This section describes a search among 14 crystals of three elements for a mean nearest-neighbour distance of 1.96 Å (tolerance 0.03 Å). Candidates were calculated sequentially with PBEsol in GPAW.

Known values of mean atomic mass for the candidates are collected in the table below.

| candidate | mean atomic mass (u) |
|---|---|
| MnFe6Pt (P4/mmm) | 73.1 |
| TaMoB4 (P-6m2) | 53.4 |
| MnSnO3 (R3c) | 44.3 |
| Zn2HgTe3 (P3m1) | 119.0 |
| ZrTi3O8 (P2/m) | 30.2 |
| HfPdSi (half-Heusler) | 104.3 |
| MgCdS2 (P3m1) | 50.2 |
| TaNb3Co12 (Pmm2) | 72.9 |
| CdCoTe2 (R3m) | 106.6 |
| BaVS3 (P6_3/mmc) | 56.9 |
| Co3NiSi8 (I4/mmm) | 38.3 |
| Al2FeCo3 (P-3m1) | 47.8 |
| ZrHfRe4 (P6_3mc) | 169.1 |
| TaW2N3 (Amm2) | 98.4 |

Among crystals of three elements, a higher mean atomic mass has in earlier results mostly gone with a larger mean nearest-neighbour distance. The selection of candidates was guided accordingly.

The first candidate is CdCoTe2, for which the mean nearest-neighbour distance comes out at 2.55 Å. The value lies above the target. The next candidate, Co3NiSi8, has a lower mean atomic mass of 38.3 u and yields 2.31 Å. As the result exceeds the target, we turned to ZrTi3O8, whose mean atomic mass is lower (30.2 u). The calculated value is 1.97 Å. This crystal is therefore the one sought, and the search ends here.